## Choice of pressure for a target volume per atom in Co2Ni2Pd (R-3m)

Task: find the pressure that brings the volume per atom of Co2Ni2Pd (R-3m) to 12.019 Å³ (tolerance 0.050 Å³). Method: MACE-MPA-0, program: MACE 0.3.16. The calculations are restricted to the settings 0, 5, 10 and 20 GPa.

First run: 20 GPa, result 11.086 Å³. The last result is too low, and pressure lowers the volume per atom. Accordingly, 5 GPa is tried next. It yields 11.718 Å³.

A line through the last two points meets the target at about -2.1 GPa. The run at 0 GPa, the nearest setting, yields 11.998 Å³. The deviation from the target 12.019 Å³ is within the tolerance. The search ends here.